### Searching among selenium-doped crystals for a crystal with a chosen change in volume per atom

Among 13 selenium-doped crystals, the aim is to find a crystal with a change in volume per atom of 2.8 %, within 0.2 %. Each candidate is calculated in turn, using PBEsol in the unnamed code.

Earlier calculations already provide the distance to the site's neighbours for every candidate, and these values are collected in the following table.

```
candidate,crystal structure,defect,mean distance to neighbours (Å)
WP2,Cmc2_1,"Se-doped, cell of 36 atoms",2.268
RuO2,P4_2/mnm,"Se-doped, cell of 24 atoms",2.236
NbN,NiAs type,"Se-doped, cell of 36 atoms",2.402
Nb3Te,Pm-3n,"Se-doped, cell of 32 atoms",2.879
SiO2,P3_221,"Se-doped, cell of 27 atoms",1.838
AlGaInSb3,Cm,"Se-doped, cell of 36 atoms",2.686
HfN,NiAs type,"Se-doped, cell of 48 atoms",2.471
AlP,zinc blende,"Se-doped, cell of 54 atoms",2.527
Zr3O,P6_322,"Se-doped, cell of 24 atoms",2.546
Al2O3,R-3c,"Se-doped, cell of 40 atoms",2.199
Ga7InP8,I-4m2,"Se-doped, cell of 32 atoms",2.549
LaBr3,P6_3/m,"Se-doped, cell of 24 atoms",3.407
AlN,wurtzite,"Se-doped, cell of 48 atoms",2.328
```

For selenium-doped crystals, a larger distance to the site's neighbours has mostly been found together with a smaller change in volume per atom in earlier results. The search uses this to decide which candidate to calculate next.

For Se-doped WP2, the first crystal calculated, the change in volume per atom is 0.7 %. This is too low, so the next candidate should have a smaller distance to the site's neighbours. The choice is Se-doped Al2O3, whose distance to the site's neighbours is 2.199 Å, and it gives 2.7 %. The result matches the target of 2.8 % within the tolerance, so the search stops with this crystal.